The minimum direct gap of MoSeS (P6_3mc) as the strain along [1-100] under uniaxial stress is varied

The aim was a minimum direct gap of 1.61 eV for MoSeS (P6_3mc), within 0.01 eV, by varying the strain along [1-100] under uniaxial stress. Calculations used PBE+D3(BJ) in GPAW 26.7.0. Only -0.8, 0, +0.8 and +1.6 % are available as settings for the runs.

Starting at 0 %, we obtain 1.58 eV.

Since the result is too low, we tried +0.8 % to see the trend. It gives 1.54 eV.

A straight line through the last two runs reaches the target at about -0.60 %. The nearest available setting is -0.8 %, which gives 1.61 eV.

The result is close enough to 1.61 eV, so no further runs were needed.

The table below lists all runs in the order in which they were made.

| strain (%) | minimum direct gap (eV) |
|---|---|
| 0 | 1.58 |
| 0.8 | 1.54 |
| -0.8 | 1.61 |